At which biaxial strain in the (110) plane does the volume per atom of CdTe (zinc blende) reach 34.22 Å³, within 0.04 Å³? To answer this, calculations with Stillinger-Weber in LAMMPS are run at several settings. The calculations, however, can only be carried out at -1, -0.5, 0, +0.5 and +1 %, and at no other settings.

We begin at +0.5 %, where the calculation yields 34.65 Å³. The result up to this point is too high. It is known that stretching a crystal usually gives it more volume, so the setting has to be shifted accordingly, and with −0.5 % the calculation gives 34.21 Å³. The result is close enough to the target value of 34.22 Å³ to fall within the tolerance, and the search is complete after two runs. By interpolating between the results, we estimate that 34.22 Å³ exactly would correspond to about −0.477 %.